**Candidate search by ionisation energy across films with (100) faces**

Question: which of 13 films with (100) faces has an ionisation energy of 4.710 eV, within 0.200 eV? The ionisation energy is calculated for one candidate at a time with PBE in ABINIT. For each candidate, the band gap is already known from earlier calculations:

```
candidate	crystal structure	film	band gap (eV)
MgZnF4(100)	P-42_1m	9.5 Å	4.5
HfTiO4(100)	P2_1	4.9 Å	2.7
Li4AgCl5(100)	I4/mmm	3.7 Å	3.3
KAlClF3(100)	–	7 Å, Cl at the surface	5.1
RbAlO2(100)	Pna2_1	8.5 Å	2.3
BaHCl(100)	P4/nmm	11.1 Å	3.5
SiGeO4(100)	Cmmm	6.1 Å	3.1
LiAgF2(100)	Pmn2_1	7.8 Å	1.3
SiO2(100)	rutile	4.2 Å	4.6
SiSn(100)	Pmma	4.3 Å, H-capped	0.3
CsClO3(100)	Pmn2_1	6.6 Å	5.2
Si2Ge(100)	I-4m2	5.9 Å, H-capped	1.5
Al2O3(100)	–	12 Å, Al at the surface	4.3
```

For films with (100) faces, earlier results link a larger band gap to a higher ionisation energy in most cases. The choice of candidates follows that trend.

Run 1: MgZnF4(100), with 8.956 eV.

Next, Si2Ge(100), picked for its smaller band gap of 1.5 eV because the last value was too high. It returns 4.795 eV.

Target of 4.710 eV met. This crystal is the one the search was after.